We sought the biaxial strain in the (001) plane at which the density of ZnSe (zinc blende) reaches 5.246 g/cm³ within 0.009 g/cm³, using r2SCAN calculations in GPAW 26.7.0. Calculations are available only at the following settings: 0, +1.2, +2.4 and +3.6 %.

The search started at 0 % with a result of 5.315 g/cm³.
Because stretching a crystal usually lowers its density, a value that is too high indicates on which side the target lies. The next run was therefore made at +2.4 % and yielded 5.218 g/cm³.
A linear estimate from the last two results places the target near +1.7 %. At the closest available setting, +1.2 %, we obtain 5.264 g/cm³.
Neither +1.2 % nor +2.4 %, although adjacent and bracketing the target of 5.246 g/cm³, yields a result within the tolerance. The closest is obtained with +1.2 %, at 5.264 g/cm³. A linear estimate between the two results gives about +1.7 % for the point at which the target would be met.